Setting the density of Eu2CdHg (Heusler) through the share of Eu replaced by Lu

Goal: the share of Eu replaced by Lu at which Eu2CdHg (Heusler) has a density of 8.319 g/cm³, within 0.100 g/cm³. Calculations with MACE-MPA-0 in MACE. The settings are limited to 0, 25, 50, 75 and 100 %.

Beginning at 100 %: 11.249 g/cm³. Too high at the first run, which used the outermost setting. The next run therefore uses 75 % and gives 10.539 g/cm³. Still short of the target. Continuing to 50 % gives 9.820 g/cm³. The step went the right way but not far enough. 25 % gives 9.073 g/cm³. Moving further the same way, to 0 %: 8.377 g/cm³. This lies within tolerance. No further runs are needed.